## Adjusting biaxial strain in the (001) plane to reach a target mean nearest-neighbour distance for Rb3Na2Br5 (I4/mmm)

The question is which biaxial strain in the (001) plane brings the mean nearest-neighbour distance of Rb3Na2Br5 (I4/mmm) to 3.190 Å, within 0.002 Å. It is answered by PBE calculations carried out with VASP 6.6.1. Runs are available at 0, +1.5, +3 and +4.5 % and at no intermediate or further settings.

The first run, at 0 %, gives 3.221 Å.

With the first run at the edge of the range giving too high a value, the search could only move in one direction. +3 % was therefore used next and gave 3.189 Å.

The result is within the tolerance, which ends the search. In total, two runs were needed.

The interpolated setting that gives exactly 3.190 Å is about +2.91 %.